## Finding the strain along [0001] under uniaxial stress that gives Mg3ZnSn2O8 (R-3m) a chosen volume per atom

The goal is to find the strain along [0001] under uniaxial stress that gives Mg3ZnSn2O8 (R-3m) a volume per atom of 11.82 Å³, within 0.01 Å³. Calculations with PET-OMat-S in UPET are used for this. The set of possible settings is -0.8, 0, +0.8 and +1.6 %, and no others can be run.

I started at 0 %. This gives 11.74 Å³.

So far the result is too low. Since stretching a crystal usually gives it more volume, the next setting should be +0.8 %. The run with +0.8 % gives 11.79 Å³.

A linear estimate from the last two runs puts the target near +1.28 %. The closest setting I can use is +1.6 %. The result there is 11.84 Å³.

Between +0.8 % and +1.6 % there is no further setting. The target of 11.82 Å³ lies between their two results. Still, both are outside the tolerance. Of the two, +1.6 % comes closest with 11.84 Å³. A linear estimate gives about +1.28 % for the target.